The task is to find a crystal with a net spin moment per atom of 0.746 μB among 10 films that contain cobalt. A result within 0.050 μB counts. We run r2SCAN in VASP 6.6.1, one candidate at a time. The structures used here were not relaxed with the same method. They had been relaxed with PBEsol first. Earlier calculations give the density of states near the Fermi level of each candidate. They are listed below.

```
candidate,crystal structure,film,DOS within 0.2 eV of the Fermi level (states/eV per atom)
TaCo3(0001),–,"10 Å, Co at the surface",0.468
FeCoNi(100),I4mm,4.9 Å,0.923
CoCuPt(11-20),P3m1,5.3 Å,0.607
Co4Ni(001),Immm,18.3 Å,0.888
FeCo(010),Cmme,7.9 Å,0.669
CoNi2(0001),P-3m1,18.0 Å,0.981
CoCu2(100),I4/mmm,3.7 Å,0.439
CoPd(100),Pmmn,9.2 Å,0.811
FeCo8(100),I4/mmm,7.4 Å,0.940
Co4Rh(110),I4/m,4.0 Å,0.877
```

Among films that contain cobalt, a higher density of states near the Fermi level mostly goes with a larger net spin moment per atom. This guides our choice.

Our first calculation is for CoPd(100). It gives 1.169 μB. Too high, so the next pick has a lower density of states near the Fermi level. That is FeCo(010), at 0.669 states/eV per atom, and it comes out at 2.305 μB. Against expectation, FeCo(010) moved us away from the target. The density of states near the Fermi level does not settle everything. We continue the search. Since the value exceeds the target, the next candidate should have a lower density of states near the Fermi level. This is CoCu2(100), at 0.439 states/eV per atom, which yields 0.658 μB. From a straight line through the last two results, we expect the target near a density of states near the Fermi level of 0.451 states/eV per atom. Among those left, TaCo3(0001) is nearest, with 0.468 states/eV per atom. There we get 0.557 μB. The result for TaCo3(0001) moved away from the target. This goes against the rule of thumb. So the density of states near the Fermi level is not all that counts. We carry on. To bring the value up, the next candidate has a higher density of states near the Fermi level: CoCuPt(11-20) (0.607 states/eV per atom). The result is 0.755 μB. We have found the crystal we were looking for. The search is over.